# Adjustment of biaxial strain in the (010) plane toward a set minimum direct gap for Na2SiO3 (Cmc2_1)

At which biaxial strain in the (010) plane does the minimum direct gap of Na2SiO3 (Cmc2_1) come to 5.920 eV, within 0.010 eV? This was answered with HSE06@PBE calculations in GPAW. Before these calculations, the structures were relaxed with PBEsol. Runs were possible only at -2.4, -1.2, 0, +1.2 and +2.4 %.

At 0 %, the first run gave 5.990 eV. Since the result was too high and the direction was not yet known, a run at -2.4 % was added. It returned 6.100 eV. A straight line through the two latest runs gave about +1.5 % for the target, so the next run was at +1.2 %, the closest available. It gave 5.920 eV. The result fell inside the tolerance, so no further runs were made. The search took three runs.